For MgO (rock salt), we look for the share of Mg replaced by Zn that brings the band gap to 1.091 eV, allowing a deviation of 0.040 eV, and we do so by running vdW-DF-cx calculations in SIESTA 5.4.2. The calculations, however, can be carried out only at 0, 25, 50, 75 and 100 %, so any answer has to come from among these settings.

The search opens with a run at 100 %, which gives 1.000 eV.

A value that is too low at an end of the range tells us which way to go, since settings exist on one side only. The next step is 75 %, and this run gives 1.223 eV. No available setting meets the target of 1.091 eV. It lies between the results for 75 % and 100 %, which are neighbours, but both miss the tolerance. Of these, 100 % comes closest with 1.000 eV, and linear interpolation places the target at about 90 %.